### The strain along [110] under uniaxial stress at which GaP (zinc blende) reaches a given transverse strain

The question here is what strain along [110] under uniaxial stress brings the transverse strain of GaP (zinc blende) to −0.241 %, within 0.050 %. Runs with PBEsol in VASP 6.6.1 are used to find it. The data set contains runs for -2, -1, +1 and +2 %, and for no other settings.

The first run, at −1 %, gives 0.228 %. At this point the value is too high. The search continues on the side given by the fact that a crystal that is stretched in one direction usually shrinks across it, which leads to +1 % and a result of −0.230 %. This is within the tolerance, and the search ends after two runs.